We seek, among 10 crystals of space group P4/mmm, a crystal whose volume per atom equals 8.9 Å³ to within 0.5 Å³. Each candidate is computed in turn with PBEsol in the unnamed code. The mean atomic mass of each candidate is already known and listed below.

\begin{tabular}{lr}
\hline
candidate & mean atomic mass (u) \\
\hline
BaSrBiCl & 117.3 \\
Ba2Zr3PbO9 & 60.0 \\
TiAlN2 & 25.7 \\
CaPb3Se2S2 & 110.5 \\
IrRuSi4 & 67.6 \\
Al4Ni3Ag & 49.0 \\
AlCu2Mo & 62.5 \\
Ba4Zr3HfO12 & 59.7 \\
HfAlPd6 & 105.5 \\
GaPd5P & 90.4 \\
\hline
\end{tabular}

Within crystals of space group P4/mmm, previous results link a higher mean atomic mass mostly to a larger volume per atom. The next candidate is chosen with this in mind.

Starting with CaPb3Se2S2 yields 26.4 Å³.

Since the value is too high, Al4Ni3Ag is tried next, having a lower mean atomic mass of 49.0 u. It yields 12.7 Å³.

From a straight line through the two latest points, the target lies near a mean atomic mass of 31.9 u. We calculate TiAlN2, at 25.7 u, and obtain 8.9 Å³.

This crystal is the one sought, and the search ends after three runs.